For GaAlN2 (P3m1), we look for the strain along [11-20] under uniaxial stress that gives a minimum direct gap of 2.989 eV (within 0.006 eV). Calculations with PBE in FLEUR will tell us. Before these calculations, each structure was relaxed with LDA. The answer must come from the settings we can actually run. Those are -2.25, -1.5, -0.75 and 0 %, and only those.

First try: −1.5 %. This gives 3.002 eV.

The result lies above the target. One run gives no direction, so we test −2.25 %. That gives 2.971 eV.

Neither −2.25 % nor −1.5 % works. They are neighbouring settings, and the target of 2.989 eV lies between their results, but outside the tolerance of each. The best we can offer is −1.5 %, with 3.002 eV. A straight line between the two points crosses the target at about −1.81 %.